Which of 16 crystals that contain nickel has a density of 10.741 g/cm³, to within 0.200 g/cm³? Each candidate is calculated in turn with LDA in CP2K.

The candidates are listed below with their mean atomic mass, which is already known.

| candidate | structure | mean atomic mass (u) |
|---|---|---|
| In2Ni3Bi2 | C2/m | 117.67 |
| NiCu2Ag3Sn2 | Pmm2 | 93.35 |
| TiNiSi2 | Pmmn | 40.68 |
| FeNiB2 | Pmc2_1 | 34.04 |
| ScNiSb | half-Heusler | 75.14 |
| TiNiGe | half-Heusler | 59.73 |
| TiZnNi2 | Heusler | 57.66 |
| ZrNiSn | half-Heusler | 89.54 |
| Al8NiCuMo2 | P4/mmm | 44.17 |
| Al3Ni | C2/m | 34.91 |
| CoNi3Ge8 | P4/mmm | 68.00 |
| Ni3Sn2S2 | R-3m | 68.23 |
| Co3Ni5Si3Ge | Pm | 52.26 |
| Ni3P3TeCl3 | R3 | 50.30 |
| Mg3NiO4 | Pm-3m | 24.45 |
| NiSi2 | fluorite | 38.29 |

For crystals that contain nickel, previous results suggest that the density is mostly higher when the mean atomic mass is higher, and the candidates are chosen with this in mind.

Starting with ScNiSb, the result is 7.041 g/cm³. The value is below the target. The next candidate has a higher mean atomic mass: NiCu2Ag3Sn2, at 93.35 u, which gives 10.026 g/cm³. Since this lies below the target, the next candidate is In2Ni3Bi2, with a higher mean atomic mass of 117.67 u. It gives 10.670 g/cm³. This is the crystal being sought, so the search ends here.